Search for the biaxial strain in the (001) plane that sets the density of Zr3HfO8 (Pmm2)

The aim is to find the biaxial strain in the (001) plane at which Zr3HfO8 (Pmm2) has a density of 7.62 g/cm³, within 0.02 g/cm³. The density is calculated with PBEsol in VASP 6.6.1. Calculations are available only at -3, -2, -1 and 0 %.

The first run, at 0 %, gives 7.28 g/cm³. So far the value is too low. The next setting, -1 %, is chosen on the side indicated by the fact that stretching a crystal usually lowers its density, and it gives 7.40 g/cm³. A linear estimate from the last two runs places the target near -2.8 %. The closest setting that can be run is -3 %, and it gives 7.62 g/cm³. At -3 % the value is 7.62 g/cm³, which meets the target of 7.62 g/cm³. The search took three runs.

All runs from this section are summarized below in chronological order.

| strain (%) | density (g/cm³) |
|---|---|
| 0 | 7.28 |
| -1 | 7.40 |
| -3 | 7.62 |